At what share of Se replaced by S does the longitudinal speed of sound of LiIn2BiSe2 (I-4m2) reach 3.004 km/s, within 0.008 km/s? Calculations with PBEsol in the unnamed code answer this. The choice of setting is limited to 0, 25, 50, 75 and 100 %.

The first setting tried is 100 %. It yields 3.120 km/s. The value from the first run is too high. That run used an extreme setting, so every remaining setting lies on one side. We try 50 % next and get 3.045 km/s. A linear estimate from the last two points gives about 23 %. We run the closest available setting, 25 %, and get 3.009 km/s. This is within the tolerance. The search ends.